Which of 13 crystals that contain vanadium has a formation energy of -0.8447 eV/atom, within 0.1000 eV/atom? I calculated the formation energy for one candidate at a time, using LDA in SIESTA 5.4.2.

The mean atomic mass of each candidate is already known and is listed below.

\begin{tabular}{lrr}
\hline
candidate & structure & mean atomic mass (u) \\
\hline
TaVS5 & Pmm2 & 56.03 \\
HfTaVN3 & P3m1 & 75.40 \\
V3W2C5 & I-4m2 & 58.06 \\
VSnO2 & R-3m & 50.41 \\
TaVWMoO11 & R3m & 45.84 \\
VTe2 & P6\_3/mmc & 102.05 \\
ZrVW & Imma & 108.67 \\
TaVCN & P3m1 & 64.48 \\
TaVO4 & Cmmm & 49.31 \\
ZrTi3V2N6 & Pmm2 & 35.06 \\
ScHfV2Al4Sb4 & C222 & 76.69 \\
V2O5 & I4/mmm & 25.98 \\
Nb3VO8 & C222 & 38.14 \\
\hline
\end{tabular}

Among crystals that contain vanadium, a higher mean atomic mass has mostly gone with a higher formation energy in earlier results. That guided the choice here.

First candidate: V2O5, giving -2.4490 eV/atom.

Below the target. V3W2C5 has a higher mean atomic mass, 58.06 u, and gives 0.2730 eV/atom.

A linear estimate through the last two results puts the mean atomic mass at about 44.89 u. The nearest remaining crystal, TaVWMoO11 at 45.84 u, gives -2.5433 eV/atom.

The linear estimate from the last two results is a mean atomic mass of about 53.21 u. The closest remaining candidate is VSnO2, at 50.41 u, giving -1.9835 eV/atom.

Too low. I moved to a higher mean atomic mass with TaVS5 (56.03 u), which gives -0.8368 eV/atom.

This crystal is the one being sought, so the search ends after five runs.